The aim is to find the strain along [0001] under uniaxial stress at which SiSnC2 (P6_3mc) has a band gap of 1.059 eV, within 0.004 eV. The band gap is calculated with PBEsol in VASP. The geometries had been relaxed with PBE before the present calculations. The available settings are restricted to -1.5, -1, -0.5 and 0 %.

Run 1 is made at 0 %. Result: 1.029 eV. The first run used the outermost setting and gave a value that is too low. Only settings on one side remain, so the next run uses −0.5 %. It gives 1.059 eV. That lies within the tolerance, so no further run is needed. Total: two runs.